For MgZnO2 (R3m), the pressure is sought at which the band gap equals 1.68 eV to within 0.01 eV. The runs were made in VASP with PBE. Calculations can be carried out only at the following settings: 0, 3, 6 and 12 GPa.

A first run was made at 0 GPa, giving 1.62 eV. The first run used an extreme setting and gave too low a value. The search can therefore proceed in one direction only, and 3 GPa is selected next. The result is 1.68 eV. This agrees with the target of 1.68 eV within the tolerance. The search is therefore completed, after two runs.